Which of 11 crystals that contain scandium has a shear modulus of 50.9 GPa? A deviation of up to 2.0 GPa is accepted. The shear modulus is computed with MACE-MPA-0 in MACE, for one crystal after another.

The following table lists the volume per atom of each candidate. These values come from earlier calculations.

```
candidate  structure  volume per atom (Å³)
ScFeBi2O6        R-3                 13.66
Sc6TiAlN8      Fm-3m                 10.86
Sc2HfO5       Cmc2_1                 13.72
Y6ScGaN8        P2/m                 13.83
LaScAs2O8      I-4m2                 13.84
LuY2ScO6          R3                 13.73
LaScB2Se6        R-3                 25.71
ScMnCo          Amm2                 13.89
BaSc2SnO6         R3                 13.93
ScGaO3          R-3c                 12.00
ScInB2O6         R-3                 10.61
```

For crystals that contain scandium, earlier results show a trend. Where the volume per atom is larger, the shear modulus is mostly lower. The choice of candidates follows this trend.

Candidate one is ScInB2O6. It yields 71.9 GPa. This result is too high. The next candidate therefore has a larger volume per atom. It is ScFeBi2O6, with a volume per atom of 13.66 Å³. Its result is 51.5 GPa. This crystal is the one that was looked for. The search ends here.